The aim was to find, among 14 crystals of space group I4/mmm that contain nitrogen, a crystal whose density is 4.10 g/cm³ to within 0.30 g/cm³. Each candidate was calculated separately using PBEsol in VASP. Each candidate's mean atomic mass, which was available beforehand, is given below.

```
candidate   mean atomic mass (u)
Ti2Nb2C3N                   41.4
Sc3Al2N5                    25.9
Sc3In2N5                    43.5
ZnCd2N2                     63.6
InBi3N4                     99.7
MnN                         34.5
Sc3Ga2N5                    34.4
Hf2VN3                      75.0
La2MnN2Cl2                  61.7
Sc3AlN4                     27.2
ZrHf4N5                     87.5
Zr2HfTiN4                   58.1
Zr2TaN3                     67.6
Sc3B2N5                     22.7
```

Among crystals of space group I4/mmm that contain nitrogen, a higher mean atomic mass has generally gone together with a higher density in earlier results. The selection here is guided accordingly.

The calculation for ZnCd2N2, the first candidate, gives 7.30 g/cm³. That is too high, so the next candidate should have a lower mean atomic mass: MnN, at 34.5 u. It gave 6.71 g/cm³. Since the result is above the target, I chose a crystal with a lower mean atomic mass, namely Sc3B2N5 (22.7 u), which gave 3.79 g/cm³. Draw a straight line through the last two points. It reaches the target at a mean atomic mass of roughly 24.0 u. Sc3Al2N5, at 25.9 u, is the closest match left. It gives 4.21 g/cm³. The result agrees with 4.10 g/cm³, which identifies this crystal as the one sought.